We want to find the pressure at which TaNbC2 (P-6) has a change in volume per atom of -1.062 %, with a tolerance of 0.100 %. To do this, we run RPBE calculations in GPAW at several settings. Only a fixed set of settings is available for the runs, namely 2.5, 5, 7.5 and 10 GPa.

The first run, at 7.5 GPa, gives -3.052 %. The value is below the target. With only one point we cannot yet say in which direction to move, so we try 5 GPa next and get -2.078 %.

A straight line through the last two runs reaches the target at about 2.4 GPa. The nearest available setting is 2.5 GPa, which gives -1.072 %. This result meets the target within the tolerance, so we stopped the search at this point.